### Choosing the biaxial strain in the (001) plane that gives AlIn2BN4 (I-4) a target strain normal to the plane

The strain normal to the plane of AlIn2BN4 (I-4) is to be brought to -1.134 %, within 0.200 %, by choosing the biaxial strain in the (001) plane. Calculations use PBEsol in the unnamed code. Only the settings -2, -1, +1 and +2 % are available for calculation.

Starting at +2 %, the result is -2.584 %. The last result was too low. The relevant physical fact is that a crystal that is stretched in a plane usually gets thinner across it. Accordingly, +1 % was chosen next. This run gave -1.267 %. The deviation from -1.134 % is within the tolerance. In total, the search took two runs.